Target: a density of 11.202 g/cm³, with a tolerance of 0.200 g/cm³, from a pool of 13 crystals that contain platinum. We calculate candidates one by one with PBE in CP2K. For all candidates the mean atomic mass is known in advance:

```
candidate	structure	mean atomic mass (u)
Al3NiPt	P3m1	66.94
PdPtSi2	Pmn2_1	89.42
Ta3Pt3SiGe2	P-6	144.60
BaSrPt2P2	P-3m1	112.84
CuPdPtSn	F-43m	120.94
Rb2PtBr6	Fm-3m	93.94
NiPtGe2	Pmc2_1	99.76
NiPd2PtGe2	P-4m2	101.98
PtIr3Si4	P4mm	110.51
Fe2NiPt	I4/mmm	91.37
Al2NiPt	Pmn2_1	76.93
Pd4Pt2Si3	Amm2	100.01
PtSi	P2_13	111.58
```

We can use what is known for crystals that contain platinum. In earlier results, those with a higher mean atomic mass mostly had a higher density, so that is how we pick. The first candidate is CuPdPtSn, and its density comes out as 12.315 g/cm³. Above the target, so a lower mean atomic mass is next: PtSi with 111.58 u. Result: 12.169 g/cm³. Since that is too high, we choose NiPd2PtGe2, with a lower mean atomic mass of 101.98 u, and obtain 11.128 g/cm³. That is close enough to 11.202 g/cm³. This crystal is the answer, and the search took three runs.